### Which biaxial strain in the (010) plane gives ZrSnO4 (Cmmm) the wanted volume per atom

To find the biaxial strain in the (010) plane at which the volume per atom of ZrSnO4 (Cmmm) is 12.41 Å³, within 0.03 Å³, I ran a series of calculations with MACE-MPA-0 in MACE 0.3.16. The settings open to us are -3, -2, -1 and 0 %, and no other values can be run.

To begin with I tried 0 %, which gave 13.05 Å³. Since the value was too high and stretching a crystal usually gives it more volume, the sensible next step was -1 %. It gave 12.83 Å³. On a straight line through the previous two points the target falls at about -2.9 %. Taking the nearest setting, -3 %, gave 12.40 Å³. Since this lies within the tolerance, the search was complete after three runs.